## Finding the thickness of a film with (010) faces that gives Sc2S3 (C2/m) a specified electron affinity

The task is to find the thickness of a film with (010) faces at which the electron affinity of Sc2S3 (C2/m) reaches 3.72 eV, within 0.03 eV. This is answered by calculations with r2SCAN+rVV10 in VASP. Before these calculations, the structures were relaxed with PBEsol. The settings for which runs can be made are limited to 5.5, 10.9, 16.4 and 21.9 Å. Values between or beyond these cannot be calculated.

At 10.9 Å, the first calculation yields 4.07 eV. This value is too high. Since a single run does not show in which direction to move, a second run is made at 5.5 Å. It gives 3.71 eV. This is within the tolerance, and the search ends here.